### The density of crystals of four elements and the search for a wanted value

Which of 15 crystals of four elements has a density of 6.86 g/cm³, within 0.20 g/cm³? To answer this, PBE+D3(BJ) calculations are run in Quantum ESPRESSO 7.5 on one candidate after another.

Each candidate's mean atomic mass is known from the outset and is listed below.

| candidate | structure | mean atomic mass (u) |
|---|---|---|
| Zn3Cu3S5O | P3m1 | 46.9 |
| Cd4SiSnO8 | F-43m | 51.7 |
| CdCu2SnO4 | P-3m1 | 52.8 |
| Al2B4AsN5 | P3m1 | 20.2 |
| BiSbTe2S | R3m | 123.6 |
| K4SrSe2F2 | P4/mmm | 48.9 |
| InAuAsI | P3m1 | 128.4 |
| NaLiHgTe2 | P-4m2 | 97.1 |
| AlGaSbAs | P3m1 | 73.3 |
| LiAuICl | Pmm2 | 91.6 |
| Ga4Tl4Se7S | P3m1 | 105.1 |
| Na2Be2SbAs | P-6m2 | 43.4 |
| InBSbN | Cm | 65.3 |
| InSb3Se3S3 | R3m | 81.3 |
| AlAgBr2Cl2 | Cm | 60.9 |

Earlier results suggest a useful rule for crystals of four elements: where the mean atomic mass is higher, the density is mostly higher as well. The search followed this rule in choosing candidates.

The first candidate is InBSbN, and its density comes out as 5.98 g/cm³.

The value falls short of the target, and the search therefore moves to a higher mean atomic mass. For InSb3Se3S3, with a mean atomic mass of 81.3 u, the result is 5.50 g/cm³.

For InSb3Se3S3, the value moved away from the target rather than towards it. The mean atomic mass therefore does not determine the outcome on its own, and the search goes on. With the result too low, NaLiHgTe2 is chosen next for its higher mean atomic mass of 97.1 u. It gives 5.38 g/cm³.

With NaLiHgTe2, the result moved in the direction opposite to the one suggested by the mean atomic mass. The rule of thumb is thus only approximate, and the search proceeds. Since the result lies below the target, the next candidate should have a higher mean atomic mass. This is BiSbTe2S, with 123.6 u, and its calculation gives 6.96 g/cm³.

This crystal is therefore the one that was sought, found after four runs.